The runs below seek the share of Si replaced by Sn at which Si3GeO8 (Immm) has a band gap of 3.02 eV, within 0.20 eV. All of them were carried out with PBE0@PBE in GPAW. The calculations start from crystal structures that had previously been relaxed with PBE. The settings available for runs are 0, 33.3, 66.7 and 100 %, and each run uses exactly one of them.

A first calculation at 33.3 % returns 4.76 eV. The result is too high, but one run cannot show which way the setting should change, so the next calculation is done at 0 %. It gives 6.27 eV. A linear estimate from the last two runs places the target near 72 %, so the next run is made at the nearest available setting, 66.7 %. It yields 3.88 eV. According to a linear estimate based on the last two runs, the target is reached at about 91 %. The nearest available setting is 100 %, where the result is 3.04 eV. With this the search was complete, since the result is within the tolerance.